We are looking for a crystal with a density of 4.688 g/cm³, give or take 0.200 g/cm³, among 11 crystals of space group P6/mmm that contain gallium. Each candidate is calculated in turn with PBEsol, using GPAW.

Known values of mean atomic mass for all candidates:

```
candidate     mean atomic mass (u)
YGa2                          76.1
LiGa2                         48.8
CaGa2                         59.8
CaTiGa4                       61.1
BaGaAu4                      165.8
LaTiGa4                       77.6
LaGa3Pd2                      93.5
SrTiGa4                       69.1
SrGa2                         75.7
La2Al3Ga3Pd4                  82.8
BaGa5                         81.0
```

The choice is steered by earlier results for crystals of space group P6/mmm that contain gallium, in which mean atomic mass and density mostly rise together, a higher mean atomic mass going with a higher density.

First up is BaGaAu4, which gives 12.012 g/cm³.

That is too high, so a crystal with a lower mean atomic mass is next: CaTiGa4, whose mean atomic mass is 61.1 u. It gives 5.613 g/cm³.

As the result is above the target, the next candidate should have a lower mean atomic mass. LiGa2, at 48.8 u, comes out at 4.807 g/cm³.

That is the one. Three runs in all.